At which biaxial strain in the (001) plane does BaSrZrTiO6 (F-43m) reach a density of 5.60 g/cm³, within 0.02 g/cm³? This is determined by calculations with PBE in ABINIT 10.8.3. No runs are provided outside the set -2, -1, 0, +1 and +2 %.

At -1 %, the first calculation yields 5.67 g/cm³. The current value is too high. Since stretching a crystal usually lowers its density, the next setting is 0 %, which gives 5.59 g/cm³. This is within the tolerance, and the search ends.